# Search among crystals of space group Fm-3m for a target band gap

rev-vdW-DF2 calculations in CP2K 2026.2 are run one candidate at a time to find which of 9 crystals of space group Fm-3m has a band gap of 3.6 eV, within 0.2 eV.

The mean atomic mass of each candidate is already known and is listed below.

| candidate | mean atomic mass (u) |
|---|---|
| Ba2ScNbO6 | 50.85 |
| Sr2TaInO6 | 56.70 |
| Y6GaInC2 | 74.20 |
| NaSbF6 | 32.34 |
| YCd3 | 106.53 |
| Sr2TaGaO6 | 52.19 |
| Y6ZnGaC2 | 69.26 |
| Sr2TaAlO6 | 47.92 |
| Cs2AlAgF6 | 51.47 |

Earlier results for crystals of space group Fm-3m show that those with a higher mean atomic mass mostly have a smaller band gap, and this guides the choice.

1. The search begins with NaSbF6, which gives 4.2 eV.
2. Since the result is too high, Sr2TaAlO6 is chosen for its higher mean atomic mass (47.92 u). It gives 3.7 eV.

That value lies within the tolerance, and the search among crystals ends here after two runs.